What strain along a shortest lattice vector under uniaxial stress puts the electron affinity of WS2 (single layer) at 4.11 eV? Within 0.02 eV is good enough. We try settings one by one with PBE in GPAW. We can't pick any setting we like. We can run at 0, +1.5, +3 and +4.5 %, and only there.

At 0 %, the result is 3.91 eV. That's our starting point.

Too low at the extreme setting. So we can drop that end and look only the other way. +1.5 % is next. The result is 4.01 eV.

The straight line through the last two results reaches the target near +3.0 %. So next is +3 %, the closest we have. That gives 4.12 eV.

That is inside the tolerance. We end the search after three runs.